At which share of Ga replaced by Sc does the formation energy of AlGa3O6 (R3) reach -3.0644 eV/atom, within 0.0600 eV/atom? This is answered with MACE-MPA-0 calculations in MACE 0.3.16. The available settings are 0, 33.3, 66.7 and 100 %. Runs at other values are not possible.

Run 1 is at 100 %. It gives -3.5079 eV/atom. Next run: 33.3 %, which gives -2.6767 eV/atom. It was chosen because the first run used a setting at one end of the range and gave too low a value, so all remaining candidates lie on one side. A linear estimate through the two latest runs points to about 64 %. Taking the nearest setting, 66.7 %, we obtain -3.0929 eV/atom. Since this lies within the tolerance, the setting is accepted and the search ends.

All runs from this search are collected below in the order they were carried out.

```json
[
  {"share replaced (%)": 100, "formation energy (eV/atom)": -3.5079},
  {"share replaced (%)": 33.3, "formation energy (eV/atom)": -2.6767},
  {"share replaced (%)": 66.7, "formation energy (eV/atom)": -3.0929}
]
```